Calculations with PET-OMat-S in UPET were used to find the pressure at which Al6CuIr (P-6m2) attains a lattice parameter c of 7.6926 Å, within 0.0070 Å. Results can be obtained at 0, 1.5, 3 and 6 GPa, and at no other settings.

The first run, at 0 GPa, gave 7.7603 Å.
Because pressure usually shortens the lattice parameters, a value that is too high indicates on which side the next setting should lie. Accordingly, 1.5 GPa was tried, with a result of 7.7246 Å.
According to a straight line through the two latest results, the target lies at about 2.8 GPa. At 3 GPa, the nearest possible setting, 7.6906 Å was obtained.
At 3 GPa, the result of 7.6906 Å satisfies the target of 7.6926 Å, so that three runs sufficed.